Finding a crystal with a target maximum atomic spin moment among crystals with the half-Heusler structure

Among 8 crystals with the half-Heusler structure, we look for a maximum atomic spin moment of 1.547 μB within 0.100 μB, calculating one candidate after another with PBE in SIESTA. Earlier calculations already provide the mean nearest-neighbour distance for every candidate, listed here.

```
candidate  mean nearest-neighbour distance (Å)
MnAuSi                                  2.6064
MnPdSb                                  2.7055
MnHgSi                                  2.7069
AlCoNi                                  2.3800
PdMoSi                                  2.5693
CoNiSi                                  2.3256
VPtSi                                   2.5227
TiVSi                                   2.6071
```

Candidates are chosen using a trend seen in earlier results for crystals with the half-Heusler structure. Those with a larger mean nearest-neighbour distance mostly show a larger maximum atomic spin moment.

1. The calculation for MnHgSi, the first candidate, yields a maximum atomic spin moment of 4.245 μB.
2. The result exceeds the target. We move to a smaller mean nearest-neighbour distance and take VPtSi (2.5227 Å), which yields 1.129 μB.
3. Linear estimate from the last two results: a mean nearest-neighbour distance of about 2.5474 Å. The nearest remaining candidate, PdMoSi at 2.5693 Å, gives 1.563 μB.

This is within the tolerance, so this crystal is the one sought.